This workflow searches for the pressure that brings the mean nearest-neighbour distance of Cd3Ge3B2C2 (P-6m2) to 2.192 Å (tolerance 0.002 Å). Each run is an r2SCAN calculation in VASP. Only the settings 0, 1.5, 3, 4.5 and 6 GPa are available for runs in this workflow.

We start at 0 GPa, which gives 2.204 Å. At this point the result is too high. It is known that pressure usually brings the atoms closer together, so the search moves to 1.5 GPa, obtaining 2.191 Å. As this falls within the tolerance, the search is complete after two runs.